Which of 12 films that contain manganese has a maximum atomic spin moment of 4.151 μB, within 0.080 μB? We calculated the maximum atomic spin moment one candidate at a time with PBEsol in GPAW 26.7.0. For each candidate the mean nearest-neighbour distance is already known from earlier calculations:

| candidate | crystal structure | film | mean nearest-neighbour distance (Å) |
|---|---|---|---|
| BaMn2Sb2(101) | I4/mmm | 8.4 Å | 2.6680 |
| MnP(001) | Pnma | 11.6 Å | 2.2540 |
| ScMn2Se3(001) | – | 8 Å, Mn at the surface | 2.6097 |
| MnFeB2(010) | Pmc2_1 | 4.0 Å | 1.8692 |
| Mn2As(100) | P4/nmm | 5.3 Å | 2.4084 |
| Mn2AlB2(100) | Cmmm | 7.2 Å | 2.0018 |
| MnFeNiPd(110) | Pmm2 | 6.4 Å | 2.4786 |
| MnGa(110) | P4/mmm | 15.1 Å | 2.5903 |
| MnPt(110) | P4/mmm | 10.1 Å | 2.6444 |
| MnHgTe2(11-20) | R3m | 9.1 Å | 2.6845 |
| MnCdCoSi(110) | P4mm | 7.8 Å | 2.4196 |
| MnNi2Sn(110) | Heusler | 8.4 Å | 2.5063 |

The choice is guided by earlier results for films that contain manganese, in which a larger mean nearest-neighbour distance mostly came with a larger maximum atomic spin moment.

1. A first calculation for Mn2As(100) yields a maximum atomic spin moment of 3.156 μB.
2. Too low, so a larger mean nearest-neighbour distance was needed next. MnHgTe2(11-20), with a mean nearest-neighbour distance of 2.6845 Å, yields 4.162 μB.

The result falls within the tolerance, so this is the crystal the search was looking for.